### Searching crystals that contain tellurium for a target volume per atom

Among 13 crystals that contain tellurium, we seek one whose volume per atom is 12.345 Å³ within 0.800 Å³, calculating candidates one by one with PBEsol in the unnamed plane-wave code. The search can draw on the mean atomic mass, which is known for every candidate:

```json
[
  {"candidate": "HgSn2Te2Se", "structure": "I4/mmm", "mean atomic mass (u)": 128.7},
  {"candidate": "Zn2CdTe2S", "structure": "Cm", "mean atomic mass (u)": 88.4},
  {"candidate": "Sr2MgTeO6", "structure": "P4/mmm", "mean atomic mass (u)": 42.3},
  {"candidate": "Mn2TeSe", "structure": "P-6m2", "mean atomic mass (u)": 79.1},
  {"candidate": "MgZnTe2", "structure": "R3m", "mean atomic mass (u)": 86.2},
  {"candidate": "PbTe", "structure": "NiAs type", "mean atomic mass (u)": 167.4},
  {"candidate": "TeSO6", "structure": "R-3", "mean atomic mass (u)": 32.0},
  {"candidate": "Pb5TeSeS3", "structure": "R3m", "mean atomic mass (u)": 133.9},
  {"candidate": "KAlTe2", "structure": "I4/mcm", "mean atomic mass (u)": 80.3},
  {"candidate": "Hg2TeS", "structure": "Pmmn", "mean atomic mass (u)": 140.2},
  {"candidate": "CaGaInTe4", "structure": "I-4", "mean atomic mass (u)": 105.0},
  {"candidate": "CaMg2Te3", "structure": "P-3m1", "mean atomic mass (u)": 78.6},
  {"candidate": "Ag2Te", "structure": "P2_1/c", "mean atomic mass (u)": 114.4}
]
```

Earlier results for crystals that contain tellurium show that those with a higher mean atomic mass mostly have a larger volume per atom, and this guides the choice of candidates. The search opens with TeSO6, at 9.592 Å³. A value that is too low calls for a higher mean atomic mass, so Sr2MgTeO6, whose mean atomic mass is 42.3 u, is calculated next, giving 12.677 Å³. Sr2MgTeO6 meets the target with 12.677 Å³, after two runs.